Calculations with LAK, run in VASP 6.6.1, can tell us at which strain along the line at right angles to a shortest lattice vector under uniaxial stress the band gap of InB2N3 (single layer) comes to 3.459 eV, within a tolerance of 0.006 eV. The crystal structures used here had been relaxed beforehand with a different method, LDA. The calculations can only be carried out at a fixed set of settings, namely 0, +0.75, +1.5 and +3 %.

We begin at +1.5 %, which gives 3.524 eV. Since the result lies above the target and one run says nothing about the trend, a second run follows at +0.75 %. The result is 3.557 eV. The last two points, joined by a straight line, suggest about +2.98 %. So the next run is at +3 %, the nearest setting, with a result of 3.459 eV. With this, the target of 3.459 eV is met within the tolerance, and no further runs are needed.